### Searching crystals that contain sulfur for a wanted maximum zone-centre phonon frequency without LO shift

Which of these 9 crystals that contain sulfur has a maximum zone-centre phonon frequency without LO shift of 216.42 cm⁻¹, within 30.00 cm⁻¹? We calculate the maximum zone-centre phonon frequency without LO shift for one candidate at a time, using SevenNet-0 in SevenNet. Before we start, the table shows the known mean atomic mass of every candidate.

| candidate | structure | mean atomic mass (u) |
|---|---|---|
| ZnBe3SO3 | Pm | 21.6 |
| WSnSeS3 | Ima2 | 79.6 |
| W2SO9 | Cmmm | 45.3 |
| Cu7HgTe2S6 | P3m1 | 68.3 |
| MgAg2GeSe2S2 | Fmm2 | 66.8 |
| KGaSO | Pmm2 | 39.2 |
| Sn4Se3S5 | Cm | 72.7 |
| GeBiSbS4 | I-4m2 | 75.9 |
| CdSn4Te4S | R3m | 113.0 |

Earlier results tell us something useful about crystals that contain sulfur: when the mean atomic mass is higher, the maximum zone-centre phonon frequency without LO shift is mostly lower. This guides which candidate we pick. The first candidate is KGaSO, which gives 408.77 cm⁻¹. Too high. So we look for a higher mean atomic mass and choose MgAg2GeSe2S2, at 66.8 u. Its result is 316.88 cm⁻¹. We are above the target, which points to a higher mean atomic mass. The next candidate is GeBiSbS4, with a mean atomic mass of 75.9 u, and it gives 214.05 cm⁻¹. This crystal meets the target of 216.42 cm⁻¹, so no more candidates need to be checked. In total the search took three runs.